Among 8 crystals that contain sulfur, the target is an effective hole mass of 0.360 mₑ to within 0.010 mₑ. Calculations use PBEsol+U in VASP 6.6.1 and treat one candidate at a time. The structures had been relaxed with PBEsol before these calculations. For each candidate, the minimum direct gap is known from earlier calculations:

```
candidate             minimum direct gap (eV)
LiCuS (P4_2/mmc)                        1.083
Mg3Zn2CdSe3S3 (P31m)                    1.923
ZnCd3SeS3 (R3m)                         1.114
Zn7Se2S5 (I-4m2)                        2.150
K2LiVS4 (Fddd)                          1.785
MgZn2CdS4 (P3m1)                        1.764
Zn4Te2SeS (Amm2)                        0.848
MgCd3SeS3 (R3m)                         1.349
```

The search draws on a trend seen earlier for crystals that contain sulfur: a larger minimum direct gap mostly comes with a larger effective hole mass. First, ZnCd3SeS3 is calculated. Its effective hole mass is 0.300 mₑ. Since the value is below the target, the next candidate has a larger minimum direct gap: MgCd3SeS3 at 1.349 eV, giving 0.367 mₑ. This value matches the target of 0.360 mₑ within the tolerance, so the search ends with this crystal.